**Search over strain along [110] under uniaxial stress for the transverse strain of Pt3Bi2Se2 (I2_13)**

Pt3Bi2Se2 (I2_13): the strain along [110] under uniaxial stress that gives a transverse strain of 0.80 % within 0.09 % is sought. Each run uses SevenNet-0 in SevenNet. Runs are possible only at -2, -1, +1 and +2 %.

Run 1: +1 %, result -0.37 %. Current result: too low. Because a crystal that is stretched in one direction usually shrinks across it, -1 % is the setting to try next. The run gives 0.40 %. Drawing a line through the last two results gives about -2.0 %. At -2 % the result is 0.83 %. This result is close enough to 0.80 %, and the search ends.